Which of 15 crystals that contain lanthanum reaches an elastic constant C12 of 80.5 GPa, within 5.0 GPa, is settled by calculation. With SevenNet-l3i5 in SevenNet, the candidates are treated one at a time. Earlier calculations give the mean nearest-neighbour distance of every candidate. These values are collected in the following table.

```
candidate                   mean nearest-neighbour distance (Å)
KLaHf2O6 (P4/mmm)                                         2.221
La3Al2RuO9 (P4/mmm)                                       2.073
LaCdCuAu (F-43m)                                          3.065
LaH2 (fluorite)                                           2.449
LaAlSe3 (cubic perovskite)                                2.670
NaLaZr2O6 (P4/mmm)                                        2.240
LaTaS2O2 (R-3m)                                           2.440
La2TiFeO6 (P4/mmm)                                        2.111
La2CoO4 (I4/mmm)                                          2.146
La2MgSiO6 (R-3)                                           1.974
LaScAlBiO6 (R3)                                           2.067
NaLaTiO4 (I4mm)                                           2.072
La2MnCoGe2 (P-4m2)                                        2.666
LaZnSbO (P4/nmm)                                          2.581
LaYAl2O6 (Fm-3m)                                          2.040
```

Within crystals that contain lanthanum, earlier results show a larger mean nearest-neighbour distance mostly paired with a lower elastic constant C12, and this is what guides the choice here.

We begin with La3Al2RuO9 and obtain 159.4 GPa. Too high. Following the rule of thumb, we choose LaZnSbO, whose mean nearest-neighbour distance of 2.581 Å is larger, and find 56.7 GPa. A straight line through the last two points meets the target at a mean nearest-neighbour distance of about 2.463 Å. The nearest candidate left, LaH2 with 2.449 Å, gives 60.2 GPa. This is too low, so the next candidate should have a smaller mean nearest-neighbour distance: KLaHf2O6, with a mean nearest-neighbour distance of 2.221 Å. It gives 72.3 GPa. To bring the value up, we move to a smaller mean nearest-neighbour distance and take La2CoO4, at 2.146 Å. The calculation gives 78.2 GPa. Since the result is within the tolerance, the search has found its crystal.